Using PBEsol in VASP, we look for the biaxial strain in its plane at which the minimum direct gap of SnPbI6 (single layer) equals 1.052 eV to within 0.009 eV. For this question the available settings are 0, +1.2, +2.4 and +4.8 %. Intermediate values cannot be run.

A first run at 0 % yields 1.006 eV. Since the first run, at the very edge of the range, fell short of the target, the search could only move one way. The run at +2.4 % followed and returned 1.103 eV. From the last two runs, a linear estimate gives about +1.1 %. At +1.2 %, the nearest available setting, the result is 1.055 eV. That is within tolerance: +1.2 % gives 1.055 eV, against a target of 1.052 eV.